**Setting the lattice parameter a of HfPdSi (Pnma) by adjusting the pressure**

Which pressure brings the lattice parameter a of HfPdSi (Pnma) to 6.52 Å, within 0.01 Å? PET-MAD-S 1.6+D3(BJ) calculations in UPET 0.3.1 give the answer. We can run at 0, 5, 10 and 15 GPa only.

The first run, at 5 GPa, gives 6.48 Å. The current result is too low. This points to 0 GPa, because pressure usually shortens the lattice parameters, and the run at 0 GPa gives 6.54 Å. The search ends without a match. Of 0 GPa and 5 GPa, whose results enclose the target 6.52 Å, 0 GPa is closer with 6.54 Å, but still outside tolerance. A linear estimate places the target at about 1.7 GPa.